Calculations with PBEsol in VASP 6.6.1 are used to find at which biaxial strain in the (010) plane the volume per atom of Gd3RuO7 (Cmcm) comes to 12.55 Å³, within 0.02 Å³. Runs could be performed at -2.25, -1.5, -0.75 and 0 % and at no other settings.

The first run, at 0 %, gives 12.84 Å³. The value so far was too high. Since stretching a crystal usually gives it more volume, the next run moved to -1.5 %, which gave 12.63 Å³. By a linear estimate from the last two runs, the target lies at about -2.07 %. At -2.25 %, the nearest setting available, the value is 12.54 Å³. The result falls within the tolerance, which concluded the search.